Calculations with MS2, carried out in VASP 6.6.1, are used to find the strain along [11-20] under uniaxial stress that brings the transverse strain of Sb (R-3m) to -0.374 %, within 0.040 %. Runs exist for -1, -0.5, +0.5 and +1 % only.

At -1 %, the starting point, the result is 0.376 %. So far the result is too high, and a crystal that is stretched in one direction usually shrinks across it. The search therefore moves to +0.5 %, which gives -0.168 %. Drawing a straight line through the two latest results puts the target near +1.07 %. At +1 %, the nearest setting, the result is -0.357 %. With that, the result lies within the tolerance, and the search stops after three runs.